Determination of the pressure that gives Rh (fcc) a prescribed volume per atom

The volume per atom of Rh (fcc) depends on the pressure. The setting at which it reaches 14.039 Å³, within 0.020 Å³, is located here by calculations with PET-OMat-S in UPET 0.3.1. Only the settings 0, 3, 6 and 9 GPa are accessible to calculation.

At 9 GPa, the starting point, the result is 13.571 Å³. The next run uses 6 GPa and gives 13.716 Å³. This setting was chosen because the value so far was too low, and pressure lowers the volume per atom. Drawing a straight line through the two most recent results, one expects the target at roughly -0.7 GPa. At 0 GPa, the nearest setting to this, the value is 14.040 Å³. The result is thus close enough to the target, and the search is complete after three runs.